**Finding the biaxial strain in the (0001) plane that gives ScFeBi2O6 (R3) the wanted mean nearest-neighbour distance**

Here the target is a mean nearest-neighbour distance of 2.063 Å for ScFeBi2O6 (R3), within 0.001 Å, and the quantity we vary is the biaxial strain in the (0001) plane. Calculations are done with PBEsol in the unnamed code. Keep in mind that calculations are available only at 0, +0.75, +1.5 and +2.25 %, so the answer has to be one of these settings.

A first run at 0 % gives 2.055 Å.

So far the result is too low. Recall that stretching a crystal usually moves its atoms apart. Following that, we try +1.5 % next and obtain 2.063 Å. The target is met within the tolerance, and the search is complete.